Problem: at which strain along [110] under uniaxial stress does the density of CsTlBr3 (cubic perovskite) reach 4.70 g/cm³, to within 0.01 g/cm³? This is answered by calculations with PBE in VASP. Restrict the search to -3, -1.5, 0, +1.5 and +3 %, since these are the only settings at which runs can be carried out.

A first calculation at 0 % yields 4.73 g/cm³. The value so far is too high. Since stretching a crystal usually lowers its density, the next setting to try is +1.5 %, which gives 4.70 g/cm³. That is close enough to the target, so we stop here.